## Which of the films that contain silicon has the wanted ionisation energy

From 10 films that contain silicon, find one with an ionisation energy of 4.39 eV, to within 0.08 eV. Candidates are calculated singly with r2SCAN in VASP. From earlier calculations, the candidates have the mean nearest-neighbour distances shown in the table.

| candidate | crystal structure | film | mean nearest-neighbour distance (Å) |
|---|---|---|---|
| SiO2(110) | rutile | 14.8 Å | 1.74 |
| ZnSi2SnO6(001) | C2/c | 10.2 Å | 1.69 |
| TaSiC2(11-20) | R3m | 6.4 Å | 1.88 |
| MgSiO3(0001) | R-3 | 4.6 Å | 1.80 |
| Mg2Si(111) | antifluorite | 14.6 Å | 2.71 |
| SiN2(110) | Pa-3 | 4.7 Å | 1.58 |
| Si2GeN4(010) | P2_1/m | 4.4 Å | 1.69 |
| MgSiN2(010) | Pna2_1 | 9.7 Å | 1.79 |
| ZrTiPt2Si2(100) | Pmn2_1 | 3.8 Å | 2.53 |
| Si3Ge2C(11-20) | P3m1 | 7.3 Å | 2.13 |

To choose the next candidate, use the trend seen earlier for films that contain silicon: those with a larger mean nearest-neighbour distance mostly have a lower ionisation energy.

For Si2GeN4(010), the first candidate, the calculation gives 6.08 eV. The result lies above the target, so Si3Ge2C(11-20), whose mean nearest-neighbour distance is larger at 2.13 Å, is tried. It gives 4.84 eV. Above the target: a larger mean nearest-neighbour distance is needed, and ZrTiPt2Si2(100), at 2.53 Å, gives 4.37 eV. This is the crystal that was looked for, so the search ends here.